Finding the pressure that gives CoBiSO2 (Pmm2) a prescribed lattice parameter a

At what pressure does the lattice parameter a of CoBiSO2 (Pmm2) come to 3.40 Å? A result within 0.01 Å is accepted, and each run is made with rev-vdW-DF2 in VASP. Calculations can be carried out at the following settings only: 0, 1.5, 3 and 4.5 GPa.

At 0 GPa, the calculation yields 3.58 Å. It is known that pressure usually shortens the lattice parameters. With the current value too high, the setting is therefore moved to 1.5 GPa, and 3.54 Å is obtained.

Since the last step did not go far enough, 3 GPa is tried next, in the same direction. The result is 3.51 Å. A further step in the same direction is needed. At 4.5 GPa, the calculation gives 3.40 Å. The required value, 3.40 Å, is reproduced within the tolerance, and the search is concluded.